The question was at which biaxial strain in the (0001) plane the density of Al2GaN3 (P3m1) reaches 4.30 g/cm³, to within 0.01 g/cm³. I've tried to answer it with PBEsol calculations in VASP. We can run at -0.5, 0, +0.5 and +1 %, but not at anything in between or beyond those.

The first run, at 0 %, gave 4.26 g/cm³.

Because stretching a crystal usually lowers its density, a value that is too low tells you which side of the range to search. I therefore went to -0.5 % and got 4.29 g/cm³.

That falls within the tolerance, so no further runs were needed.